The task is to find a crystal with an electron affinity of 4.2 eV, within 0.1 eV, among 10 films with (11-20) faces. Calculations run one by one with PW91 in VASP. The crystal structures were relaxed beforehand with PBE. Earlier calculations give the band gap for every candidate. These values are listed here.

| candidate | crystal structure | film | band gap (eV) |
|---|---|---|---|
| ZnCdTe2(11-20) | R3m | 4.5 Å | 2.1 |
| Ga2CS(11-20) | R3m | 7.0 Å | 1.0 |
| TiSiC2(11-20) | P3m1 | 8.0 Å | 0.7 |
| Li2TaSbO6(11-20) | R-3 | 5.2 Å | 2.5 |
| Si2Sn(11-20) | P3m1 | 4.1 Å, H-capped | 2.0 |
| LiAlO2(11-20) | R-3m | 12.7 Å | 3.6 |
| ZnCdO2(11-20) | R3m | 6.9 Å | 0.9 |
| Hg2PBr(11-20) | R3m | 6.5 Å | 1.8 |
| CaCd2As2(11-20) | P-3m1 | 4.5 Å | 1.1 |
| SnPb2SeS2(11-20) | P3m1 | 8.5 Å | 1.1 |

For films with (11-20) faces, earlier results link band gap and electron affinity. A larger band gap mostly means a smaller electron affinity. The next candidate is chosen on that basis.

1. Starting candidate: ZnCdO2(11-20), with 4.9 eV.
2. Too high. So the next pick has a larger band gap. Hg2PBr(11-20), with 1.8 eV, gives 4.0 eV.
3. Too low. So the next pick has a smaller band gap. CaCd2As2(11-20), with 1.1 eV, gives 3.7 eV.
4. The result for CaCd2As2(11-20) moved away from the target, against the rule of thumb. The band gap is not all that counts. The search goes on. Since the value is too low, a candidate with a smaller band gap is chosen next. This is Ga2CS(11-20), whose band gap is 1.0 eV, and its result is 4.3 eV.

The target was 4.2 eV. This crystal meets it. No further candidates are needed.